## Finding the share of P replaced by As that gives AlP (R-3m) a chosen lattice parameter c

The task is to find the share of P replaced by As at which the lattice parameter c of AlP (R-3m) reaches 7.097 Å, within 0.010 Å. Calculations with PBE in GPAW answer it. The search is limited to 0, 25, 50, 75 and 100 %. Runs cannot be made at any other setting.

The first run is at 0 %. It gives 6.958 Å. No setting lies past the one used first. That first value was too low. The search can therefore move in one direction only. It moves to 25 %, which gives 7.024 Å. A straight line through the last two runs reaches the target at about 53 %. The nearest available setting is 50 %. It gives 7.093 Å. This is within the tolerance. The search ends.